# Search over biaxial strain in the (001) plane for a target volume per atom of Na4LiF5 (I4/mmm)

The aim was to find the biaxial strain in the (001) plane at which the volume per atom of Na4LiF5 (I4/mmm) reached 12.05 Å³, within 0.04 Å³. Each run was a PBE calculation in the unnamed code. Only -2, -1, 0, +1 and +2 % were available as settings for the runs.

A first run was made at -2 %, giving 11.87 Å³. At this point the result was too low. It is known that stretching a crystal usually gives it more volume, so the search moved to 0 %. This gave 12.22 Å³. The straight line through the two latest points met the target at about -1.0 %. At -1 %, the nearest available setting, the result was 12.04 Å³. Since this lay within the tolerance, the search was complete.